Which biaxial strain in the (001) plane gives Ba2TiPbO6 (Amm2) the wanted mean nearest-neighbour distance

The question was at which biaxial strain in the (001) plane the mean nearest-neighbour distance of Ba2TiPbO6 (Amm2) reached 2.145 Å, within 0.001 Å. We answered it with SevenNet-0 calculations in SevenNet 0.13.0. We could run the calculations at -1.5, 0, +1.5 and +3 % and at no other settings.

The first run was at +1.5 %. It gave 2.153 Å.

The current value was too high. The next step followed from the fact that stretching a crystal usually moves its atoms apart. We chose −1.5 %. It gave 2.146 Å. That fell within the tolerance. No further run was needed.